Matching a wanted effective electron mass within a set of crystals of three elements

The search covered 8 crystals of three elements, and the aim was an effective electron mass of 0.184 mₑ, within 0.020 mₑ. The effective electron mass was obtained for each candidate in turn with LDA in GPAW 26.7.0. All structures used here had first been relaxed with HSE06. Values of the band gap, known for each candidate from earlier work, are given in the table below.

| candidate | band gap (eV) |
|---|---|
| Ga2AsP (P2_1/m) | 0.35 |
| BaTiO3 (Amm2) | 2.31 |
| Al2AsP (P2_1/m) | 0.40 |
| GaSiO3 (P-31m) | 3.79 |
| GaAlAs2 (P3m1) | 0.72 |
| CuScO2 (R-3m) | 2.24 |
| Sc2TeS2 (Immm) | 0.75 |
| Mg2TeS (Cm) | 1.76 |

Previous results had indicated that, among crystals of three elements, a larger band gap usually meant a larger effective electron mass, and candidates were chosen with this in view.

For Mg2TeS, the first candidate, the effective electron mass was 0.226 mₑ.

Too high a value led to Sc2TeS2, whose band gap of 0.75 eV was smaller. The calculation gave 0.753 mₑ.

The calculation for Sc2TeS2 went against the rule of thumb and led away from the target. Evidently more than the band gap mattered. The search went on. Since the result was too high, the search moved to Ga2AsP, a crystal with a smaller band gap of 0.35 eV. Its value was 0.181 mₑ.

It was thus the crystal that had been looked for, with a result matching the target of 0.184 mₑ.